I went looking among 8 crystals that contain tin for one with a mean nearest-neighbour distance of 1.8709 Å (tolerance 0.0200 Å), running MACE with MACE-MPA-0+D3(BJ) on one candidate after another.

I already had the mean atomic mass for all of them:

```
candidate,structure,mean atomic mass (u)
ZrSn3S8,C2/m,58.65
Ba3HfSn2O9,P-3m1,64.79
PtSn2S6,C2/m,69.43
SrAl2SnO6,I-42m,35.63
SrSnO3,P4/mbm,50.87
Mg4SiSnO8,F-43m,26.57
Sn4S7O,P1,59.60
SnPbO2,P4/nmm,89.48
```

The choice was guided by earlier results on crystals that contain tin: those with a higher mean atomic mass mostly also have a larger mean nearest-neighbour distance. For PtSn2S6, my first calculation, I got 2.4734 Å. Too high. Next I took Mg4SiSnO8, whose mean atomic mass is lower (26.57 u), and got 1.8808 Å. That makes this the crystal I was after, matching 1.8709 Å closely enough.